The goal is an in-plane stress of -0.754 GPa for Na3BrCl2 (P-6m2), within 0.100 GPa. The setting varied is the biaxial strain in the (0001) plane. Calculations use SevenNet-0 in SevenNet. The available settings are limited to -3, -1.5, +1.5 and +3 %.

At +3 %, the first run gives 1.293 GPa.

The current value is too high. It is known that more stretching needs more tensile stress. The search therefore moves to -1.5 %, which gives -0.756 GPa. The result matches the target of -0.754 GPa within the tolerance. No further runs are needed.